## Finding the biaxial strain in the (0001) plane at which ZrPCl (P3m1) reaches a chosen mean nearest-neighbour distance

The aim here is to find the biaxial strain in the (0001) plane at which the mean nearest-neighbour distance of ZrPCl (P3m1) reaches 2.5450 Å, within 0.0010 Å. This is done with calculations using LDA in CP2K. No settings other than -1.6, -0.8, 0, +0.8 and +1.6 % can be used in the calculations.

Starting at +1.6 %, the calculated value is 2.5568 Å.

Because stretching a crystal usually moves its atoms apart, and the value at this point is too high, it makes sense to move to 0 %. This run gave 2.5454 Å. The result is within the tolerance, so the search is complete after two runs.